At which strain along the line at right angles to a shortest lattice vector under uniaxial stress does the minimum direct gap of WTe2 (single layer) come to 1.013 eV, to within 0.007 eV? Calculations with PW91 in VASP 6.6.1 are used to find out. Permitted settings for the runs: -1.6, -0.8, 0, +0.8 and +1.6 %.

Run 1 at 0 % gives 1.046 eV. This is above the target. Since one run does not show which direction to take, a second run is made at −1.6 %. It gives 1.113 eV. A linear estimate from the last two points puts the target near +0.79 %. The run at +0.8 %, the closest available setting, gives 1.013 eV. This meets the target of 1.013 eV within the tolerance, and the search stops here.